Selection of a crystal from crystals of space group Imm2 by its band gap

The question is which of 9 crystals of space group Imm2 has a band gap of 1.02 eV, within 0.08 eV. The band gap is calculated with PBEsol in ABINIT 10.8.3, one candidate at a time. The formation energy of each candidate is known from earlier calculations. The values are listed below.

| candidate | formation energy (eV/atom) |
|---|---|
| Si5Sn | 0.070 |
| Ga5SbAs2P2 | −0.277 |
| Si7GeSn2 | 0.099 |
| Al2InSbP2 | −0.297 |
| Al5SbAs2P2 | −0.397 |
| SiSnC2O8 | −1.591 |
| Sc2GaIn2N5 | −0.749 |
| B5SbAs2P2 | −0.047 |
| LaLuAl2O6 | −3.367 |

Earlier results for crystals of space group Imm2 show a trend. Those with a higher formation energy mostly have a smaller band gap. This guides the choice of candidates.

Run 1: Al5SbAs2P2. Result: 0.88 eV. Too low. The next pick is Sc2GaIn2N5, whose formation energy is lower, at −0.749 eV/atom. It gives 1.07 eV. The tolerance is met. This crystal is the result of the search.